At what pressure does the minimum direct gap of AlInAsP (Pmm2) reach 0.80 eV, within 0.01 eV? We answer this with PBEsol calculations in FLEUR. The calculations start from structures that had been relaxed with PBE. Runs are limited to 0, 0.5, 1 and 1.5 GPa, and no intermediate settings are available.

At 1.5 GPa, the starting point, the result is 0.94 eV. At the extreme setting used first, the value was too high. Settings on one side are therefore the only ones left, and 0.5 GPa was tried next. It gave 0.85 eV.

Drawing a straight line through the two most recent points gives about −0.06 GPa for the target. The closest setting we can use is 0 GPa, and it yields 0.81 eV. With this, the target of 0.80 eV is met within the tolerance, and the search stops here.